We seek, among 11 crystals that contain titanium, a crystal whose density equals 6.2 g/cm³ to within 0.1 g/cm³, calculating the density of each candidate in turn with VASP using r2SCAN+D3(BJ).

The table below gives the mean atomic mass of each candidate, which is known beforehand.

| candidate | structure | mean atomic mass (u) |
|---|---|---|
| TiO2 | I4_1/amd | 27 |
| TiAl | CsCl type | 37 |
| TiO | CsCl type | 32 |
| TiAl | WC type | 37 |
| Ti2O | CdI2 type | 37 |
| TiCd | P4/nmm | 80 |
| TiTe2 | CdI2 type | 101 |
| TiS2 | CdI2 type | 37 |
| TiAs | zinc blende | 61 |
| BaTiO3 | R3m | 47 |
| TiO | NiAs type | 32 |

For crystals that contain titanium, earlier results show that the mean atomic mass and the density mostly rise together, with a higher mean atomic mass usually coinciding with a higher density, and the search made use of this. The search starts with TiO (NiAs type), for which the calculation gives 5.6 g/cm³. Because the last value is too low, TiAl (CsCl type) is chosen next for its higher mean atomic mass of 37 u, yielding 4.0 g/cm³. With TiAl (CsCl type) the search moves away from the target, which indicates that the mean atomic mass alone does not decide the outcome. Since the target is undershot, the next candidate is TiAs, whose mean atomic mass is higher at 61 u, and it returns 4.4 g/cm³. Too low a result leads next to TiTe2, whose mean atomic mass of 101 u is higher, and the calculation gives 6.2 g/cm³. This value matches the target of 6.2 g/cm³ within the tolerance, so this crystal is the one sought.